The aim here is to find the pressure at which SnS2 (CdI2 type) has a mean nearest-neighbour distance of 2.5681 Å, give or take 0.0010 Å, using calculations with LDA in SIESTA 5.4.2. The calculations can only be run at a fixed set of settings, however: 0, 1.5, 3, 4.5 and 6 GPa.

The opening run is made at 6 GPa and returns 2.5577 Å. At this point the value is too low. It is well established that pressure usually brings the atoms closer together, so 4.5 GPa is the sensible next step. It gives 2.5646 Å. The direction was right but the step too short, so the next run goes further, to 3 GPa, and yields 2.5717 Å. The search ends without a match. The target of 2.5681 Å lies between the results for 3 GPa and 4.5 GPa, which are neighbouring settings, but neither comes within the tolerance. The closer of the two is 4.5 GPa, at 2.5646 Å, and a straight line between the two results would reach the target at about 3.8 GPa.